Which of the crystals that contain lead has the wanted transverse speed of sound?

Among 12 crystals that contain lead, we want one whose transverse speed of sound is 1.44 km/s, within 0.04 km/s. The transverse speed of sound comes from PET-OMAD-S calculations in UPET 0.3.1, one crystal at a time.

Earlier calculations give the mean nearest-neighbour distance of each candidate. The table lists them.

```
candidate,structure,mean nearest-neighbour distance (Å)
ZnWPb2O6,Fm-3m,2.1160
Y3PbC,Pm-3m,2.6296
Sn2PbSe2S,P3m1,2.9357
SnPb2SeS2,P-3m1,2.9333
CaPbSe2,P4/mmm,3.0019
Si5Sn2Pb,Cmm2,2.4801
PtRhPb4,I422,2.9193
Ni3Pb2Se2,R-3m,2.4412
Sr3CaPb12,Im-3m,3.4496
Pb2SeS,P4/mmm,3.0041
Ge4SnPb3,I-42m,2.6910
CdPb2Te3,P-3m1,3.1130
```

For crystals that contain lead, earlier results show that a larger mean nearest-neighbour distance mostly goes with a lower transverse speed of sound. We use this to pick the next candidate.

The search begins with Pb2SeS, which gives 1.71 km/s.

The result is too high. Next comes a crystal with a larger mean nearest-neighbour distance. We take CdPb2Te3 (3.1130 Å) and get 1.45 km/s.

So this crystal is the one we wanted. We stop.